# Finding the biaxial strain in the (100) plane that gives Mg2SiSnAs4 (I-4) a desired onset of strong absorption

At which biaxial strain in the (100) plane does the onset of strong absorption of Mg2SiSnAs4 (I-4) come to 2.215 eV, within 0.005 eV? We settle this by calculations with r2SCAN in VASP 6.6.1. Calculations are available only at the following settings: -2, -1, 0, +1 and +2 %.

A first calculation at +2 % yields 2.081 eV.

The opening run was placed at the edge of the range of settings. Its result fell short of the target, which leaves only the settings on one side to explore. Moving to 0 % gives 2.187 eV.

We are closer but not there yet, so the next run goes further, to -1 %. It yields 2.217 eV.

Since this agrees with 2.215 eV within the tolerance, the search is complete after three runs.

For reference, an interpolation between the runs gives about -0.93 % for exactly 2.215 eV.

To summarise the procedure, the runs are set out below in the order in which they were carried out.

```
strain (%)	onset of absorption above 10 per μm (eV)
2	2.081
0	2.187
-1	2.217
```